Search for a target effective electron mass among crystals that contain cadmium

Among 14 crystals that contain cadmium, I want the one whose effective electron mass comes to 0.250 mₑ within 0.007 mₑ. The effective electron mass is calculated with r2SCAN in the unnamed plane-wave code, candidate by candidate.

Earlier calculations give the following band gap for the candidates:

| candidate | band gap (eV) |
|---|---|
| CdSiAs2 (I-42d) | 1.089 |
| SrCaCd4P4 (C2/m) | 1.252 |
| MgCdPb2P4 (I-4) | 0.309 |
| ZnCd4Te3Se2 (R3m) | 0.724 |
| Zn3CdSeS3 (P3m1) | 1.883 |
| Cd3HgTeS3 (Cm) | 0.489 |
| Zn5CdTe5S (P3m1) | 0.667 |
| ZnCd8Hg3Se10S2 (P1) | 0.669 |
| GaCd2AgSe3S (Cm) | 1.025 |
| Cd5Te2Se2S (R3m) | 0.516 |
| Ta2ZnCdO7 (Imma) | 2.392 |
| ZnCd2HgSe4 (Cm) | 0.655 |
| Zn2Cd3Se2S3 (R3m) | 1.214 |
| MgCdO2 (R-3m) | 2.064 |

Among crystals that contain cadmium, a larger band gap has mostly gone with a larger effective electron mass in earlier results, so I let the band gap guide my choice.

I start with Cd3HgTeS3: 0.096 mₑ. Too low. I switch to a larger band gap, choosing Zn3CdSeS3 at 1.883 eV: 0.171 mₑ. Since the value is too low, I pick Ta2ZnCdO7, whose band gap is larger at 2.392 eV. Result: 0.336 mₑ. Drawing a straight line through the last two points, I expect the target near a band gap of 2.127 eV. I take MgCdO2 (2.064 eV) and get 0.252 mₑ. This is the crystal sought. Search finished after four runs.